**Finding a target volume per atom among crystals that contain nickel**

The aim was to find which of 14 crystals that contain nickel had a volume per atom of 12.872 Å³, within 0.200 Å³. The volume per atom was calculated for one candidate at a time with SevenNet-0 in SevenNet 0.13.0.

The mean atomic mass was available for all candidates before the search and is shown in the following table.

```
candidate              mean atomic mass (u)
Co2NiRh3 (R32)                        80.88
CoNiRuSi6 (P3m1)                      43.02
VNiSi2Ge2 (F222)                      51.84
Ti2NiPtGe2 (P-4m2)                    82.46
MnNi2Pd3Ge3 (Amm2)                    78.83
Zn3Ni4Si3 (Pm)                        51.52
MnAl3Ni4 (Im-3m)                      46.33
CeGaNi2As (I4mm)                      80.43
In4Ni3Sn (P4mm)                       94.26
Ti2Al2NiCu2Pt (P-4m2)                 66.32
NiMo3 (Cu3Au type)                    86.64
CoNi3Si2 (Pmc2_1)                     48.53
Ni3RuSi4 (Pm)                         48.69
NiS (NiAs type)                       45.38
```

Candidates were chosen using a trend seen in earlier results for crystals that contain nickel, where a higher mean atomic mass mostly came with a larger volume per atom. The first calculation, for Ti2NiPtGe2, gave a volume per atom of 16.606 Å³. This was too high, so a crystal with a lower mean atomic mass came next: Ni3RuSi4, with a mean atomic mass of 48.69 u. It gave 12.643 Å³. A linear estimate from the last two results placed the target near a mean atomic mass of 50.64 u. The closest remaining candidate was Zn3Ni4Si3, at 51.52 u, which gave 12.907 Å³. With this, the crystal matching 12.872 Å³ had been found, after three runs.